## A wanted minimum direct gap within a set of crystals that contain niobium

We have 9 crystals that contain niobium and want one with a minimum direct gap of 4.5 eV, give or take 0.1 eV. The minimum direct gap is calculated with G0W0@PBE, using VASP, for one crystal at a time. Before these calculations, the structures had been relaxed with PBEsol, which is not the method used for the values here.

To guide the search we use the mean atomic mass, already known for each candidate and listed below.

\begin{tabular}{lrr}
\hline
candidate & structure & mean atomic mass (u) \\
\hline
K2NbSbO6 & P4/mmm & 38.89 \\
LiNb2HO6 & R3 & 28.98 \\
LiNbO3 & R3c & 29.57 \\
Rb2KNbO8 & I-42m & 35.91 \\
TaNb3N4 & C2 & 64.46 \\
Li2TaNbO6 & R-3 & 38.37 \\
YNbO4 & P-4m2 & 40.97 \\
NbGaO4 & P-4m2 & 37.77 \\
Ba2YNbO6 & Fm-3m & 55.25 \\
\hline
\end{tabular}

Among crystals that contain niobium, a higher mean atomic mass has mostly gone with a smaller minimum direct gap in earlier results. This tells us where to look first. The first candidate is K2NbSbO6, and its minimum direct gap comes out as 2.6 eV. That is too low, so we turn to a crystal with a lower mean atomic mass: LiNb2HO6, with 28.98 u. It gives 4.5 eV. This result agrees with 4.5 eV within the tolerance, and the search ends with this crystal after two runs.